At which biaxial strain in the (001) plane does the volume per atom of AlGa2Sb2As (Imm2) come to 25.914 Å³, within 0.050 Å³? This was determined from r2SCAN calculations in GPAW 26.7.0. Only a fixed set of settings can be used for the runs, namely -3, -2, -1 and 0 %.

At 0 %, a value of 26.801 Å³ is obtained. The value so far is too high. Since stretching a crystal usually gives it more volume, the next run uses -1 %, which gives 26.505 Å³. A linear estimate from the last two runs puts the target at about -3.0 %. The closest setting available, -3 %, was used and gives 25.892 Å³. The result is close enough to the target of 25.914 Å³, and three runs were needed in total.